BiSb5Te9 (single layer): setting the film height by means of strain along the line at right angles to a shortest lattice vector under uniaxial stress

The strain along the line at right angles to a shortest lattice vector under uniaxial stress is varied until the film height of BiSb5Te9 (single layer) equals 7.352 Å to within 0.006 Å. Each run is a calculation with PET-OMat-S+D3(BJ) in UPET. Runs can be carried out at -2, -1, 0, +1 and +2 % only.

At +2 %, the starting point, the calculation returns 7.294 Å. At the extreme setting used first, the computed value is too low. The remaining settings lie on a single side, and +1 % is taken next. It gives 7.324 Å. A straight line through the last two runs reaches the target at about +0.1 %. The nearest available setting is 0 %, which gives 7.354 Å. The result matches the target within the tolerance, and the workflow stops after three runs.